Finding the strain along [0001] under uniaxial stress at which InP (wurtzite) reaches a target mean nearest-neighbour distance

To find the strain along [0001] under uniaxial stress at which the mean nearest-neighbour distance of InP (wurtzite) is 2.588 Å, within 0.001 Å, I ran a series of calculations with PBE in Quantum ESPRESSO. Runs are possible only at 0, +1.5, +3 and +4.5 %, so that is the set of settings to choose from.

I started at 0 % and got 2.576 Å. Since the value was too low and stretching a crystal usually moves its atoms apart, the sensible next step was +3 %. It gave 2.584 Å. A linear estimate from the last two runs gives roughly +4.5 %, and since +4.5 % is the nearest available setting, I ran that and obtained 2.588 Å. Since this lies within the tolerance, the search was complete after three runs.